This entry documents a search for the biaxial strain in the (001) plane at which NiO (rock salt) attains a Fermi velocity of 3.563 ×10⁵ m/s (tolerance 0.010 ×10⁵ m/s), using PBEsol in VASP 6.6.1. Results exist for the settings -0.8, 0, +0.8 and +1.6 % only. Intermediate settings were not computed.

At 0 %, the initial calculation yields 3.658 ×10⁵ m/s. This is above the target. Since one run does not show which direction to take, a second run is made at -0.8 %, giving 3.691 ×10⁵ m/s. A linear estimate from the last two results places the target near +2.30 %. The closest setting, +1.6 %, gives 3.531 ×10⁵ m/s. From the last two points, a linear estimate puts the target at roughly +1.12 %. The nearest setting is +0.8 %, where the result is 3.598 ×10⁵ m/s. For this entry no available setting is accepted. The target, 3.563 ×10⁵ m/s, falls between the results at +0.8 % and +1.6 %, two neighbouring settings, and neither is within the tolerance. The closest value, 3.531 ×10⁵ m/s, comes from +1.6 %. On a straight line between the two results the target corresponds to about +1.22 %.

For reference, every run described above is collected in the table below, in chronological order.

```
strain (%)  mean Fermi velocity (×10⁵ m/s)
0                                    3.658
-0.8                                 3.691
1.6                                  3.531
0.8                                  3.598
```